## Search over pressure for a set lattice parameter c in TaNbO5 (C2/m)

We want the pressure that brings the lattice parameter c of TaNbO5 (C2/m) to 6.791 Å, give or take 0.002 Å. Calculations with r2SCAN, run in VASP, are used to find it. We can run at 0, 2, 4 and 6 GPa and at no other settings.

The first run, at 0 GPa, gives 6.823 Å. Current result too high. Physically, pressure usually shortens the lattice parameters. That points towards 4 GPa, which returns 6.790 Å. That is within the tolerance of the target, so the search stops here after two runs.